### A target mean nearest-neighbour distance and where to find it among crystals that contain oxygen

Which of these 10 crystals that contain oxygen has a mean nearest-neighbour distance of 2.1670 Å, within 0.0100 Å? The mean nearest-neighbour distance is calculated for one candidate at a time with MACE-MPA-0 in MACE 0.3.16.

The table below gives the mean atomic mass of each candidate, which is known beforehand.

```
candidate       structure  mean atomic mass (u)
MgZn5O6                R3                  37.3
HfSi2Ge3Sn2O16       Pmm2                  39.4
TaCuO3               R-3c                  58.5
HfVO4                  Pc                  48.9
LaLuAl2O6            Imm2                  46.4
W2MoS6O3             Cmmm                  58.7
Hf5N5O2              C2/m                  82.9
TaCrO4             I4_1md                  49.5
GdSc3O6                Cm                  38.8
ZrSiGe2O8             P-1                  32.7
```

Earlier results for crystals that contain oxygen show that those with a higher mean atomic mass mostly have a larger mean nearest-neighbour distance. We use this to choose the next candidate.

The search opens with HfVO4, whose mean nearest-neighbour distance is 1.9424 Å. The last result sits below the target. Next comes Hf5N5O2, with its higher mean atomic mass of 82.9 u, and it gives 2.1669 Å. This is the one. No further candidates are needed.